The question is at which biaxial strain in the plane normal to [111] the pressure of MgO (rock salt) reaches 1.93 GPa, within 0.20 GPa. I answered it with LDA calculations in the unnamed code. At the moment the only settings I can compute are -2.5, -2.08, -1.67, -1.25, -0.83, -0.42, +0.42, +0.83, +1.25, +1.67, +2.08 and +2.5 %.

At +2.5 %, the first result is -6.33 GPa.

Right now the value is too low. Since stretching a crystal lowers the pressure in it, I moved to +2.08 %. The value there is -5.36 GPa.

A straight line through the last two runs reaches the target at about -1.08 %. The nearest available setting is -1.25 %, which gives 3.69 GPa.

The linear estimate from the last two runs is about -0.60 %. I used -0.42 %, the closest setting, and got 1.19 GPa.

Drawing a straight line through the last two points puts the target near -0.67 %. The nearest setting I can use is -0.83 %. It gives 2.40 GPa.

So there is no setting that works. 1.93 GPa lies between what -0.83 % and -0.42 % give, and they are adjacent. Both results are outside the tolerance. Of the two, -0.83 % is closer at 2.40 GPa. A straight-line estimate gives about -0.67 % for the target.